## Minimum direct gap across crystals of space group Cm: finding a crystal with a set value

Suppose a minimum direct gap of 0.88 eV is required, within 0.10 eV. Which of 12 crystals of space group Cm provides it? We calculate candidates one at a time, using GPAW with HSE06@PBE. These values were computed on structures relaxed beforehand with r2SCAN. We start from the mean atomic mass, which is known for all candidates:

```
candidate    mean atomic mass (u)
Al2Ga2InAs5                 68.28
Ga3AsP2                     57.67
AlGaInSb3                   96.13
Al5InN6                     27.81
MgZn4O5                     36.58
Si10GeSn                    39.35
SnPb2Te2Se                 144.55
ZrSnPb2O6                   72.03
Al2Ga2InP5                  46.31
Al2Ga2InN5                  37.83
Al8In2Sb5P5                 60.46
Zn2TeS                      72.60
```

Among crystals of space group Cm, earlier results show that the minimum direct gap is mostly smaller where the mean atomic mass is higher. This rule guides the search.

We begin with Si10GeSn and obtain 1.42 eV.

To bring the value down, Ga3AsP2 is calculated (mean atomic mass 57.67 u, higher): 1.82 eV.

Here the rule of thumb fails: Ga3AsP2 lies further from the target, so more than mean atomic mass matters. The search proceeds. To bring the result down, the search picks a crystal with a higher mean atomic mass: AlGaInSb3 (96.13 u). It gives 0.85 eV.

Here we have found the crystal in question, and no further run is needed.